Calculations with AM05 in Quantum ESPRESSO are used to identify, among 14 crystals of four elements, a crystal with a band gap of 1.09 eV, within 0.20 eV. Candidates are taken one at a time. The crystal structures were relaxed beforehand with HSE06, a different method from the one used for these values.

Known values of the mean atomic mass for all candidates are given in the table.

| candidate | structure | mean atomic mass (u) |
|---|---|---|
| AlGa4P4N | R3m | 44.4 |
| Ba2RuBiO6 | Fm-3m | 68.1 |
| La2ScInO6 | C2/m | 53.4 |
| Sr2HfTiO6 | P4/mmm | 49.8 |
| SrAu2SiS4 | I222 | 79.7 |
| Ca2HfTiO6 | P4/mmm | 40.3 |
| MgVSbO6 | Cm | 32.6 |
| Sc2GeSnO7 | Cm | 35.7 |
| LaYSi2O7 | C2/c | 36.0 |
| RuPb2BiO6 | Fm-3m | 82.0 |
| LaGa2Ag3O6 | C2/m | 58.2 |
| MgTaVO6 | Cm | 39.1 |
| Au2SiPbS4 | I222 | 94.7 |
| SrCaGe2O6 | P4/mmm | 36.9 |

The choice was guided by a trend found in earlier results for crystals of four elements: where the mean atomic mass is higher, the band gap is mostly smaller.

Sc2GeSnO7 is calculated first and gives 3.68 eV. The result lies above the target, so Ba2RuBiO6, whose mean atomic mass is higher at 68.1 u, is calculated next. It yields 0.27 eV. A straight line through the last two results puts the target at a mean atomic mass of about 60.3 u. Of the remaining candidates, LaGa2Ag3O6 comes nearest, with 58.2 u, and gives 0.99 eV. As the result lies within the tolerance, the search ended with this crystal.